The search varies the share of Si replaced by Ge until the band gap of SiO2 (Fd-3m) matches 3.4 eV within 0.1 eV, using revPBE+D3(BJ) in CP2K 2026.2. The geometries rest on a prior relaxation with PBEsol, a different method from the one used for the values. Only the settings 0, 25, 50, 75 and 100 % are available for this search.

The initial setting is 100 %, and the result is 2.7 eV. The first result, from a setting at the end of the range, lies below the target. The remaining settings all lie on one side, and the search picks 75 % from them. This run returns 3.4 eV. This result is close enough to 3.4 eV, and the search ends after two runs.